Dependence of the density of CoPd3Si3Ge (Pm) on the biaxial strain in the (001) plane

This section describes how I searched for the biaxial strain in the (001) plane at which the density of CoPd3Si3Ge (Pm) equals 7.96 g/cm³ within 0.01 g/cm³, with calculations at the LDA level in VASP 6.6.1. Only -1, 0, +1 and +2 % can be used as settings.

The first run, at +2 %, gives 7.89 g/cm³.

At this point the result was too low. It is known that stretching a crystal usually lowers its density, so the next run used +1 % and gave 7.96 g/cm³. This meets the target: at +1 %, the value is 7.96 g/cm³.